Using ABACUS 3.10.1 with LDA, we calculate the lattice parameter a of 14 crystals with the rock-salt structure one by one until one comes to 5.27 Å, within 0.10 Å. We start from the mean atomic mass of each candidate, already available and shown below.

```
candidate,mean atomic mass (u)
HfN,96.2
NiO,37.3
SnTe,123.2
RbBr,82.7
CaO,28.0
LiBr,43.4
MgO,20.2
NaI,74.9
SrO,51.8
NaF,21.0
KI,83.0
PbTe,167.4
TiC,29.9
KBr,59.5
```

Among crystals with the rock-salt structure, a higher mean atomic mass has mostly gone with a larger lattice parameter a in earlier results, and the search uses this as a guide.

The first candidate is SnTe, and its lattice parameter a comes out as 6.24 Å. This is too high, so the next candidate has a lower mean atomic mass: KI, with 83.0 u. It gives 6.79 Å. With KI, the result moved away from the target despite its mean atomic mass. The mean atomic mass is therefore not all that counts, and we continue. To bring the value down, the next candidate has a lower mean atomic mass. This is MgO at 20.2 u, giving 4.16 Å. From the last two results, a linear estimate points to a mean atomic mass of roughly 46.7 u. Among those left, LiBr is closest with 43.4 u. It returns 5.31 Å. This crystal falls within the tolerance and is therefore the match. The search took four runs.